This search looks among 12 crystals that contain iron for a density of 9.96 g/cm³ within 0.20 g/cm³. Each candidate is calculated in turn with PET-OMat-S in UPET. Below, each candidate is listed with its known mean atomic mass.

```
candidate	structure	mean atomic mass (u)
FeAgSeO	R3m	64.67
Fe3Co	P4/mmm	56.62
Fe2NiPtB4	Pm	51.09
Fe3Ni2Pd	C2/m	65.22
Sc2CrFeO6	R3	29.37
FeRu	CsCl type	78.46
Ba2FeTeO6	Fm-3m	55.41
MnFeNiPt	P4mm	91.14
TlFeAg2S4	I-4	75.53
MnFe3Ni4	I4/mmm	57.16
CrFeGe	P6_3/mmc	60.16
Fe2CoNi3Pt2	Pmm2	92.11
```

The choice of candidates draws on earlier results for crystals that contain iron, in which those with a higher mean atomic mass mostly show a higher density. For the first candidate, MnFeNiPt, the density comes out at 11.52 g/cm³. Too high. Next is FeRu, whose mean atomic mass of 78.46 u is lower, with a result of 10.05 g/cm³. The target is reached with FeRu, at 10.05 g/cm³. In total, two runs were needed.